The search determines the biaxial strain in the (100) plane at which the density of Ge3Sb2Te3S3 (Cm) reaches 5.05 g/cm³ to within 0.01 g/cm³, using r2SCAN calculations in VASP. The runs are restricted to -1.5, -0.75, 0, +0.75 and +1.5 %.

At 0 % the result is 4.99 g/cm³.

It is known that stretching a crystal usually lowers its density. As the value obtained so far is too low, -0.75 % is chosen next and yields 5.04 g/cm³.

As this lies within the tolerance, no further runs are needed. The search took two runs.